# Finding the strain along [0001] under uniaxial stress at which GaBO3 (R-3c) has a desired uniaxial stress

The aim was to find the strain along [0001] under uniaxial stress at which GaBO3 (R-3c) attained a uniaxial stress of -3.9 GPa within 0.4 GPa. Calculations were performed with PBEsol in ABINIT. Only the settings -1.6, -0.8, +0.8 and +1.6 % were available for the calculations.

The first run, at +0.8 %, gave 1.9 GPa. It is known that more stretching needs more tensile stress. As the current value was too high, -0.8 % was tried next and yielded -1.9 GPa. A linear estimate based on the last two runs gave about -1.64 %, and the next calculation was made at the nearest setting, -1.6 %. It gave -3.8 GPa. The result was accordingly accepted as matching the target of -3.9 GPa, and the search was stopped.